## Searching crystals of three elements for a chosen density

Using LDA in GPAW, we will calculate the density of 11 crystals of three elements one by one until we find one at 2.87 g/cm³, allowing a deviation of 0.20 g/cm³. To guide the choice, the table below gives the known mean atomic mass for every candidate.

| candidate | mean atomic mass (u) |
|---|---|
| ZnGa2S4 (I-4) | 47.6 |
| YTiGe (P4/nmm) | 69.8 |
| BaCO3 (R32) | 39.5 |
| MnNiAg2 (P4/mmm) | 82.3 |
| RbYS2 (R-3m) | 59.6 |
| NaAlS2 (I4_1/amd) | 28.5 |
| Cr2FeSe4 (C2/m) | 68.0 |
| Al4SeS3 (P3m1) | 35.4 |
| Mn3InC (Pm-3m) | 58.3 |
| InB3P4 (I-42m) | 33.9 |
| BeHgS2 (P-4m2) | 68.4 |

Among crystals of three elements, those with a higher mean atomic mass have mostly shown a higher density in earlier results. That rule guides the choice here.

1. First on the list is MnNiAg2, which gives a density of 9.83 g/cm³.
2. That is too high, so next is a crystal with a lower mean atomic mass: NaAlS2, at 28.5 u. It gives 2.74 g/cm³.

Here we have found the crystal we wanted, after two runs.